For WSi2 (P6_222), we seek the strain along [0001] under uniaxial stress at which the median optical transition energy equals 3.28 eV within 0.02 eV, using r2SCAN calculations in VASP 6.6.1. For reference, the available settings are -1, 0, +1 and +2 %, and no others.

The first run, at 0 %, gives 3.31 eV. The value is above the target, and a single run cannot tell the direction, so we try +1 % next. The result is 3.36 eV. A linear estimate based on the two most recent runs points to about -0.6 %. Running at the nearest setting, -1 %, gives 3.23 eV. No setting meets the target of 3.28 eV. The neighbouring settings -1 % and 0 % give results on either side of it, and both fall outside the tolerance. Of these, 0 % comes closest at 3.31 eV. Interpolating linearly, the target would be reached at about -0.4 %.